This part of the data set asks at which biaxial strain in the (001) plane the density of HfC (rock salt) reaches 13.071 g/cm³, within 0.020 g/cm³. The answer comes from calculations with PBEsol in GPAW. Within this data set, results can only be looked up at -1, -0.5, 0, +0.5 and +1 %.

The first setting tried is 0 %, and the result is 12.861 g/cm³. We know that stretching a crystal usually lowers its density. With the value so far too low, the next run is placed at −0.5 %. It gives 12.965 g/cm³. The last two runs define a straight line that meets the target at about −1.01 %. The nearest setting available is −1 %, where the calculation gives 13.071 g/cm³. This meets the target of 13.071 g/cm³ within the tolerance. The search took three runs in total.

The runs described above are summarised in the table below, in the order in which they were performed.

```
strain (%)  density (g/cm³)
0                    12.861
−0.5                 12.965
−1                   13.071
```